Using PBEsol in GPAW 26.7.0, we calculated the electron affinity of one candidate at a time, looking among 11 films with (10-10) faces for a value of 1.82 eV within 0.10 eV. Earlier calculations had given the band gap for every candidate. These values are collected in the following table.

```
candidate             crystal structure                     film  band gap (eV)
Al3In3SbAs3P2(10-10)               P31m                    6.2 Å          0.832
GeC(10-10)                     wurtzite          8.4 Å, H-capped          2.635
Ga6SbAs5(10-10)                    P31m                   12.1 Å          0.979
CsRbCl2(10-10)                    P-3m1                   16.0 Å          4.519
NaLi2H3(10-10)                    P-3m1                    5.3 Å          2.497
MgO(10-10)                     wurtzite                   17.2 Å          2.919
SnPb2Te2Se(10-10)                 P-3m1                    7.7 Å          0.545
ZnSe(10-10)                    wurtzite                    3.4 Å          2.287
ZnO(10-10)                     wurtzite                   11.2 Å          0.860
Sn2PbSe2S(10-10)                  P-3m1                   10.9 Å          0.207
Mg2Zn3SnO6(10-10)                     –  10 Å, Sn at the surface          1.134
```

The choice was guided by earlier results for films with (10-10) faces: among them, a larger band gap mostly came with a smaller electron affinity.

Starting with ZnSe(10-10), we found an electron affinity of 3.44 eV. Since the last result was too high, a candidate with a larger band gap was taken. For CsRbCl2(10-10) (4.519 eV), 1.76 eV was obtained. This crystal fell within the tolerance, so the search was complete after two runs.